Using PBEsol in Quantum ESPRESSO 7.5, I search for the pressure at which the density of Ge (diamond) equals 5.36 g/cm³, within 0.01 g/cm³. For this question, I am limited to 0, 1, 2 and 4 GPa.

A run at 0 GPa comes first, and it yields 5.29 g/cm³. My result is too low at this point. Since pressure raises the density, the next setting should be 1 GPa. It gives 5.37 g/cm³. With this I have reached 5.36 g/cm³ within the tolerance, after two runs in all. To hit 5.36 g/cm³ exactly, interpolation between the runs points to about 0.88 GPa.